The aim is to find the biaxial strain in the (001) plane that brings the in-plane stress of LiInO2 (P4/nmm) to −1.484 GPa, within a tolerance of 0.300 GPa. The calculations are carried out with PBE+D3(BJ) in VASP 6.6.1. It should be recorded that runs were possible at -1.5, -0.75, +0.75 and +1.5 % and at no other settings.

The initial run at +1.5 % returned 2.312 GPa. Since the value so far is too high and more stretching needs more tensile stress, the search continued with −0.75 %. This run gave −1.321 GPa. The target is thus met within the tolerance, and the search concludes.